## Which pressure brings W3MoTe8 (Pm) to the target lattice parameter c?

We want the pressure that brings the lattice parameter c of W3MoTe8 (Pm) to 13.16 Å, allowing 0.02 Å either way. Calculations with PBE+D3(BJ) in VASP settle this. Calculations are only available at the following settings: 0, 0.5, 1, 1.5 and 2 GPa.

Our first run is at 0 GPa and gives 13.47 Å.

The value so far is too high. Since pressure usually shortens the lattice parameters, the next setting to try is 0.5 GPa, which gave 13.36 Å.

A straight line through the last two runs reaches the target at about 1.41 GPa. The nearest available setting is 1.5 GPa, which gives 13.19 Å.

That moved in the right direction, though not far enough. The next run is at 2 GPa, further on, and gives 13.11 Å.

The search ends without a match. Results for 1.5 GPa and 2 GPa, two neighbouring settings, fall on either side of 13.16 Å, and neither is close enough. The nearest is 1.5 GPa, which gave 13.19 Å. Interpolating linearly between them gives about 1.69 GPa for the target.